### YMn6Ge2Sn4 (P6/mmm): finding the share of Sn replaced by Si that gives the wanted maximum atomic spin moment

Our target is a maximum atomic spin moment of 2.503 μB for YMn6Ge2Sn4 (P6/mmm), within 0.040 μB. We vary the share of Sn replaced by Si and calculate each setting with r2SCAN in VASP 6.6.1. Before these calculations, PBE relaxes all crystal structures. At present the workflow accepts just the settings 0, 25, 50, 75 and 100 %.

Our first run uses 100 % and returns 2.347 μB.

At the outermost setting the first run gives a value that is too low. The remaining candidates all lie on one side, and the next run, with 50 %, gives 2.525 μB.

This falls within the tolerance, which completes the search in two runs.